Matching a set volume per atom within crystals of three elements

Among 11 crystals of three elements, a volume per atom of 9.27 Å³ (tolerance 0.60 Å³) is sought. Each candidate is calculated in turn with r2SCAN using the unnamed plane-wave code. The table below lists the mean atomic mass already known for each candidate.

```
candidate,structure,mean atomic mass (u)
In2AsN,R3m,80
WMo2S9,P-3m1,55
CaPbH4,Pmn2_1,42
Lu2SnTe,I-42d,149
Zr3HfSe8,Pmmm,90
CoNi3Si8,P4/mmm,38
In4NiCu,P4/mmm,97
CoNiSi4,P4/mmm,38
MnNi6O8,Fm-3m,36
AlInBi2,Amm2,140
NaAuSe,P6_3/mmc,100
```

Among crystals of three elements, a higher mean atomic mass mostly goes with a larger volume per atom, according to earlier results. The search uses this.

1. Run 1 is CaPbH4. Its volume per atom is 13.02 Å³.
2. Since the value is above the target, a candidate with a lower mean atomic mass follows: MnNi6O8, at 36 u. Result: 9.67 Å³.

This crystal meets the criterion, so no further candidates are checked.